We want to find which of 14 crystals of space group I-42m has a band gap of 2.6 eV, within 0.1 eV. We calculate the band gap for one candidate at a time with r2SCAN in the unnamed code.

Earlier calculations give the mean nearest-neighbour distance of each candidate, as listed below.

```
candidate     mean nearest-neighbour distance (Å)
SrHfAl2O6                                   1.976
W3P                                         2.462
CaLi2SiO4                                   1.811
ZrSn3O8                                     2.013
FeCu2GeSe4                                  2.404
Li2Cd2Pd7Pt5                                2.722
LaScAl2O6                                   1.975
Mg2GaAgSe4                                  2.486
YAl2BiO6                                    1.990
Zn2GaAgTe4                                  2.658
GaCd2CuS4                                   2.363
Cr3P                                        2.282
Nb3P                                        2.580
Mo3P                                        2.466
```

To choose the next candidate, I rely on earlier results for crystals of space group I-42m: those with a larger mean nearest-neighbour distance mostly have a smaller band gap.

We begin the search with Mg2GaAgSe4. Its band gap comes out as 2.0 eV.

To raise the result, we look for a crystal with a smaller mean nearest-neighbour distance. FeCu2GeSe4, at 2.404 Å, gives 0.2 eV.

With FeCu2GeSe4, the result moves the wrong way, contrary to the rule of thumb. This shows that more than the mean nearest-neighbour distance matters, so we keep searching. Because the result is too low, we move to a smaller mean nearest-neighbour distance and choose ZrSn3O8 (2.013 Å). Its result is 2.6 eV.

The result falls within the tolerance, so this is the crystal the search is after.